Task: find the strain along [001] under uniaxial stress at which the band gap of NiWO4 (P2/c) reaches 0.390 eV, within 0.005 eV. Calculations with PBEsol in GPAW. Runs are available only at -1.5, -0.75, 0, +0.75 and +1.5 %.

Run 1, at 0 %: 0.362 eV.

To see which way to go from a value that is too low, run at +1.5 %. It gives 0.311 eV.

Estimate by straight line: −0.82 %. Next run at −0.75 %: 0.389 eV.

This is within the tolerance around the target of 0.390 eV, so the search ends here after three runs.